**Tuning the mean nearest-neighbour distance of ZrTiV2Co4Si4 (Pm) by biaxial strain in the (001) plane**

At which biaxial strain in the (001) plane does the mean nearest-neighbour distance of ZrTiV2Co4Si4 (Pm) reach 2.3339 Å, within 0.0020 Å? r2SCAN calculations in the unnamed plane-wave code answer this. You can run the calculation at -2, -1, 0, +1 and +2 %, but at no other setting.

A first calculation at +1 % yields 2.3625 Å.

The value so far is too high. Since stretching a crystal usually moves its atoms apart, the next setting is -1 %, which gives 2.3437 Å.

From a straight line through the last two points, the target lies at about -2.0 %. At -2 %, the nearest available setting, the run gives 2.3346 Å.

The result is close enough to 2.3339 Å, and the search ends here.

All runs described above appear below in the order in which they were carried out.

```
strain (%),mean nearest-neighbour distance (Å)
1,2.3625
-1,2.3437
-2,2.3346
```